## Adjusting the biaxial strain in the (001) plane to set the density of Al2CoCu (Cmme)

The target is a density of 5.770 g/cm³ for Al2CoCu (Cmme), with a tolerance of 0.020 g/cm³. We vary the biaxial strain in the (001) plane and calculate each setting with PET-OMAD-S in UPET. Only the settings -1.5, 0, +1.5 and +3 % can be computed, and the search is restricted to these values.

The search begins at -1.5 %, with a result of 6.181 g/cm³. The result so far is too high, and stretching a crystal usually lowers its density. On that basis the search continues with +1.5 %, which returns 5.899 g/cm³.

From the last two runs, a linear estimate gives about +2.9 %. At +3 %, the nearest available setting, the result is 5.760 g/cm³. This is within the tolerance, so the search ends here.